## Screening of crystals of space group I-43m by formation energy

Among 12 crystals of space group I-43m, a crystal with a formation energy of -0.73 eV/atom, within 0.10 eV/atom, is sought. Calculations with PBE+U in VASP are carried out for one candidate after another.

The mean atomic mass of each candidate is already known and is listed below.

```
candidate   mean atomic mass (u)
Ba4V7O16                      43
Eu3Au4Sn4                    156
Mn3Bi4O6F6                    64
Ca4Cr6O13                     30
Mg3Cr4O6F6                    26
Na10EuPb12                   125
Eu6Co6P17                     62
Mn3Sb4O6F6                    45
Eu3Ir4Pb4                    187
Mn3P4O6F6                     26
Mn3As4O6F6                    35
Eu4LuHg24                    193
```

Among crystals of space group I-43m, a higher mean atomic mass has mostly been found together with a higher formation energy in earlier results, and the selection was guided accordingly. The first candidate is Eu4LuHg24, and its formation energy comes out as -0.22 eV/atom. With the result too high, Eu3Au4Sn4 is taken next, as its mean atomic mass of 156 u is lower. It gives -0.52 eV/atom. The straight line through the two latest results indicates a mean atomic mass of about 130 u. Among those left, Na10EuPb12, at 125 u, is nearest. It yields -0.19 eV/atom. With Na10EuPb12, the search moves away from the target, contrary to the rule of thumb. The mean atomic mass is therefore not decisive on its own. The search is continued. A crystal with a lower mean atomic mass is required, as the last value is too high. Eu6Co6P17, whose mean atomic mass is 62 u, yields -0.66 eV/atom. The target -0.73 eV/atom is thereby met, so this crystal was taken as the one looked for.